Question for this entry: at which pressure does the mean nearest-neighbour distance of GaInBi2O6 (P-6m2) come to 2.0999 Å (within 0.0010 Å)? I answer it with WC runs in SIESTA. Runs are possible at 0, 1.5, 3 and 6 GPa and at no other setting.

The first run, at 0 GPa, gives 2.1066 Å. Result is too high. From physics, pressure usually brings the atoms closer together. Next I ran 1.5 GPa, and it gave 2.0998 Å. That matches 2.0999 Å within tolerance. Done. Interpolated between the runs, the setting for exactly 2.0999 Å is about 1.48 GPa.